The band gap is calculated with PBEsol in VASP 6.6.1 for one candidate at a time, until one of 8 crystals that contain gallium gives 2.6 eV within 0.1 eV.

Values of mean nearest-neighbour distance already calculated for the candidates are collected in the following table.

| candidate | structure | mean nearest-neighbour distance (Å) |
|---|---|---|
| SrGa2CdPd | P4/nmm | 2.72 |
| YScGa2N4 | P4mm | 2.03 |
| GaIn5As5N | Cm | 2.42 |
| AlGa2InBi2As2 | Pm | 2.56 |
| Al8Ga2Sb5AsP4 | C2 | 2.48 |
| ScZnGaO4 | Imma | 2.01 |
| NbGaC2 | P6_3mc | 2.02 |
| Zn2GaNiSb2 | P-4m2 | 2.58 |

Earlier results for crystals that contain gallium show that those with a larger mean nearest-neighbour distance mostly have a smaller band gap. This is used to guide the choice of candidates.

The first candidate is Zn2GaNiSb2, with a band gap of 0.0 eV. Since the value is too low, ScZnGaO4 is calculated next for its smaller mean nearest-neighbour distance of 2.01 Å. The result is 2.6 eV. The crystal sought is thus identified after two runs.